### Finding the strain along [001] under uniaxial stress that gives Mg5Zn2O7 (I4/mmm) the minimum direct gap we want

At which strain along [001] under uniaxial stress does Mg5Zn2O7 (I4/mmm) reach a minimum direct gap of 3.057 eV, within 0.010 eV? I worked this out with PBE calculations in VASP. Only -2.4, -1.2, 0, +1.2 and +2.4 % are available as settings for these runs.

The first run, at 0 %, gave 3.186 eV. The value was above the target, so I added a run at -2.4 % to see the direction. That gave 3.321 eV. A straight line through the last two runs reaches the target at about +2.3 %. The nearest setting available is +2.4 %, which gave 3.051 eV. This lands close enough to the target of 3.057 eV, and the search ended after three runs.